We sought the biaxial strain in the (001) plane at which the volume per atom of GaIn3Sb3P (Pmm2) reaches 31.145 Å³, within 0.030 Å³, using PBEsol+D3 calculations in SIESTA. Runs are available at 0, +0.75, +1.5 and +2.25 % and at no other settings.

We began at 0 %, which yields 30.603 Å³. Because stretching a crystal usually gives it more volume, a result that is too low points towards +0.75 %. The calculation at that setting gives 30.803 Å³. The last two values, joined by a straight line, point to about +2.03 %. Since +2.25 % is the closest available setting, it was used next and gives 31.140 Å³. As this falls within the tolerance, the search stops, having taken three runs in total.